# Picking a crystal by bulk modulus among crystals that contain strontium

Among 16 crystals that contain strontium, I looked for one with a bulk modulus of 58.9 GPa, give or take 6.0 GPa. Each candidate was calculated separately with PBE in the unnamed code.

From earlier calculations we already know the volume per atom of every candidate:

| candidate | volume per atom (Å³) |
|---|---|
| BaSr3Si8 (R32) | 24.0 |
| SrTiO3 (I4/mcm) | 12.2 |
| BaSrZr2O6 (Pmm2) | 14.8 |
| SrCaNCl (R3m) | 21.3 |
| Sr2ZrVO6 (P4/mmm) | 13.0 |
| Sr2ZrTiO6 (Amm2) | 13.6 |
| SrHgPI (Pmm2) | 35.6 |
| SrZr2PbO6 (Pmm2) | 14.8 |
| BaSr3 (Fm-3m) | 56.3 |
| BaSrGe2O6 (P4/mmm) | 12.0 |
| Sr3LiSbO6 (R-3c) | 14.5 |
| SrAl2GaSi (P-3m1) | 23.5 |
| Sr4VAlO8 (C2/m) | 13.2 |
| SrCa2F6 (I4/mmm) | 14.9 |
| Sr2TiNbO6 (P4/mmm) | 12.8 |
| Sr4In2PN (Amm2) | 30.5 |

What helps here is that, in earlier results for crystals that contain strontium, a larger volume per atom has mostly come with a lower bulk modulus. So the volume per atom can guide which one to check. First up: Sr2ZrTiO6, with a bulk modulus of 122.8 GPa. Too high. Moving to a larger volume per atom, the next candidate is Sr4In2PN (30.5 Å³), which gives 27.3 GPa. Drawing a straight line through the previous two points, the target should be near a volume per atom of 24.9 Å³. The nearest remaining candidate is BaSr3Si8, at 24.0 Å³, which gives 56.9 GPa. This one meets the target of 58.9 GPa, so the search ends here after three runs.